Finding the strain along [1-100] under uniaxial stress that gives Al2Tl2Se3S (P3m1) a target mean nearest-neighbour distance

The question here is at which strain along [1-100] under uniaxial stress the mean nearest-neighbour distance of Al2Tl2Se3S (P3m1) reaches 2.5526 Å, within 0.0010 Å, and we answer it with PET-OMat-S+D3(BJ) calculations in UPET 0.3.1. The calculations can only be carried out at -2.4, -1.6, -0.8 and 0 %, so the answer has to come from among these settings.

The first run, at 0 %, gives 2.5595 Å. Our current value is too high. Physics points the way here: stretching a crystal usually moves its atoms apart. Following that, we moved to −1.6 % and obtained 2.5493 Å. Fitting a straight line through the two most recent results gives about −1.08 %, and the nearest setting, −0.8 %, yields 2.5544 Å. The search ends without a setting that meets the tolerance. The target of 2.5526 Å lies between the results for the neighbouring settings −1.6 % and −0.8 %, but neither comes close enough. The nearer of the two is −0.8 %, with 2.5544 Å, and a straight line between the two results reaches the target at about −1.08 %.